**Finding the biaxial strain in the (100) plane at which SrTaNO2 (I4/mcm) has the band gap we want**

Which biaxial strain in the (100) plane brings the band gap of SrTaNO2 (I4/mcm) to 0.897 eV? We accept anything within 0.006 eV. To find out, we run PBEsol in VASP. The catch is that runs exist for 0, +1.5, +3 and +4.5 % and for nothing in between.

At 0 %, the first run gives 0.777 eV. At the extreme setting used first, the computed value is too low. The remaining settings lie on a single side, and +1.5 % is taken next. It gives 0.845 eV. Use the last two points for a linear estimate. That gives about +2.6 %. The available setting nearest to it is +3 %, with 0.883 eV. The value improved but has not reached the target. So we continue to +4.5 %, which gives 0.898 eV. That result falls inside the tolerance. The search ends here, with four runs in total. For exactly 0.897 eV, interpolation between the runs points to about +4.40 %.

This table puts every run from the text in one place. It keeps the order in which they ran.

| strain (%) | band gap (eV) |
|---|---|
| 0 | 0.777 |
| 1.5 | 0.845 |
| 3 | 0.883 |
| 4.5 | 0.898 |